# Searching crystals that contain sodium for a target longitudinal speed of sound

The task is to find, among 12 crystals that contain sodium, one with a longitudinal speed of sound of 5.17 km/s, to within 0.06 km/s. Each candidate needs its own PET-MAD-S 1.6 calculation in UPET 0.3.1.

Here is the known mean atomic mass of each candidate.

```
candidate   structure  mean atomic mass (u)
NaLiBrCl          R3m                 36.32
NaGaS2          I-42d                 39.21
NaSnP          P6_3mc                 57.56
NaScNCl           R3m                 29.35
NaSnN          P6_3mc                 51.90
NaLiCl2        P4/mmm                 25.21
Na2VBiO6           R3                 40.19
Cs2NaAlCl6      Fm-3m                 52.85
Cs2Na2PBr        P4mm                 70.45
NaAgF2         P4/mmm                 42.21
NaCdP          P6_3mc                 55.46
Na3ClF2          C2/m                 23.74
```

Earlier results for crystals that contain sodium show that a higher mean atomic mass mostly goes with a lower longitudinal speed of sound. We use this to choose the next candidate. You start with Cs2NaAlCl6, which gives 3.64 km/s. To raise the value, you take NaLiCl2, with a lower mean atomic mass (25.21 u), and obtain 5.15 km/s. That matches the target of 5.17 km/s, and the search ends after two runs.